Which of the crystals of the CdI2 type has the required density

We look among 13 crystals of the CdI2 type for one with a density of 5.6 g/cm³, to within 0.3 g/cm³. Each candidate is calculated separately with PBE+D3(BJ) in the unnamed plane-wave code.

The candidates and their known mean atomic mass are listed below.

| candidate | mean atomic mass (u) |
|---|---|
| Ta2N | 125 |
| CdI2 | 122 |
| CeO2 | 57 |
| SiO2 | 20 |
| PtSe2 | 118 |
| PtTe2 | 150 |
| Na2F | 22 |
| SnSe2 | 92 |
| PtS2 | 86 |
| PbI2 | 154 |
| SnS2 | 61 |
| HgF2 | 80 |
| HfO2 | 70 |

In earlier results for crystals of the CdI2 type, candidates with a higher mean atomic mass mostly showed a higher density. That trend guides the selection here.

We start with SnSe2. It gives 6.0 g/cm³.

Since the value is too high, the next choice is HgF2, whose mean atomic mass of 80 u is lower. It yields 8.3 g/cm³.

The result for HgF2 moved away from the target, against the rule of thumb, so mean atomic mass is not all that counts. The search continues. Since the value is too high, the next choice is CeO2, whose mean atomic mass of 57 u is lower. It yields 5.6 g/cm³.

This crystal falls within the tolerance of the target, so the search ends with it.